# Searching crystals of space group Cmc2_1 for a target band gap

Which of 12 crystals of space group Cmc2_1 has a band gap of 0.903 eV, within 0.100 eV? We calculate the band gap candidate by candidate with PBE in CP2K.

The following table gives the known mean atomic mass of each candidate:

| candidate | mean atomic mass (u) |
|---|---|
| Ti2SeN2 | 40.5 |
| BaCa2Sb2 | 92.2 |
| Li4ZrS3O | 25.7 |
| WP2 | 81.9 |
| NbInO4 | 45.3 |
| In2BN3 | 47.1 |
| Al3PN2 | 23.3 |
| Sc2TiGeO7 | 29.3 |
| Si3GeC2 | 30.2 |
| ScNbO4 | 33.6 |
| Sr2YInTe5 | 113.0 |
| NaGe2N3 | 35.0 |

Among crystals of space group Cmc2_1, a higher mean atomic mass has mostly gone together with a smaller band gap in earlier results, and the search makes use of this.

We begin with NaGe2N3 and find 2.278 eV.

The result lies above the target. We move to a higher mean atomic mass and choose In2BN3 (47.1 u), which yields 0.867 eV.

We accept In2BN3, which gives 0.867 eV and thus meets the target after two runs.